Finding the right minimum direct gap among crystals of two elements

This search goes through 11 crystals of two elements looking for a minimum direct gap of 2.0 eV (tolerance 0.2 eV). Each candidate is calculated on its own, using r2SCAN in VASP. All geometries had been relaxed with PBEsol before this step. The candidates with their known mean atomic mass:

| candidate | mean atomic mass (u) |
|---|---|
| ZrO2 (P2_1/c) | 41 |
| GeS (R3m) | 52 |
| Nb2O5 (Pmm2) | 38 |
| RuSi (P2_13) | 65 |
| CdP2 (I4_122) | 58 |
| KCl (rock salt) | 37 |
| SiO2 (C222_1) | 20 |
| SiGe7 (P-43m) | 67 |
| InS (Pnnm) | 73 |
| BeF2 (P3_121) | 16 |
| SiTe2 (I-42d) | 94 |

In earlier results for crystals of two elements, those with a higher mean atomic mass mostly showed a smaller minimum direct gap. So we lean on the mean atomic mass when choosing. The first run is KCl, giving 5.9 eV. The last result is above the target, so the search moves to a higher mean atomic mass. RuSi, with 65 u, gives 0.4 eV. The linear estimate points to a mean atomic mass of about 57 u. Closest among the rest is CdP2, with 58 u. Result: 1.9 eV. This one fits 2.0 eV within the tolerance, so the search ends here after three runs.